## Setting biaxial strain in its plane to obtain a target band gap for Hf2TiS6 (single layer)

The aim was to find the biaxial strain in its plane at which the band gap of Hf2TiS6 (single layer) reached 0.63 eV, within 0.01 eV. Calculations with PBEsol in GPAW were used to answer this. Calculations could be carried out only at -1.5, -0.75, 0, +0.75 and +1.5 %.

At 0 %, the first run gave 0.51 eV. The result was too low. With only one point, the direction was unknown, so -1.5 % was tried next, and it gave 0.35 eV. The previous step moved away from the target, so the search turned to +1.5 %, on the other side. This gave 0.63 eV. This met the tolerance, and no further runs were needed. In total, three runs were made.